Al7InP4N4 (Cm): determination of the biaxial strain in the (010) plane required for a specified minimum direct gap

At what biaxial strain in the (010) plane does Al7InP4N4 (Cm) have a minimum direct gap of 0.619 eV, within 0.020 eV? This is determined by calculation, using r2SCAN+D3(BJ) in VASP. Structural relaxation was carried out separately, with PBE, prior to these calculations. For this study, calculations are possible at 0, +1, +2 and +3 % and at no other setting.

The initial run was made at 0 % and gave 0.770 eV.

Because the first setting was at the edge of the range and its value was too high, the remaining settings all lie in one direction. +2 % follows and returns 0.465 eV.

The last two runs, joined by a straight line, point to about +1.0 %. The run at +1 %, the nearest available, gives 0.624 eV.

That is close enough to the target, and the search stops at this point.